Using LDA in CP2K, we vary the biaxial strain in the (110) plane for InP (zinc blende) until its volume per atom comes to 25.605 Å³, within 0.060 Å³. We can run the calculations at -2, -1, 0, +1 and +2 %, and at no other settings.

The first run, at 0 %, gives 24.902 Å³. So far the result is too low, and stretching a crystal usually gives it more volume. That points to +1 % as the next setting. It gives 25.227 Å³. A straight line through the last two runs reaches the target at about +2.2 %. The nearest available setting is +2 %, which gives 25.564 Å³. This meets the target of 25.605 Å³ within the tolerance, so no further runs are needed. In total the search took three runs.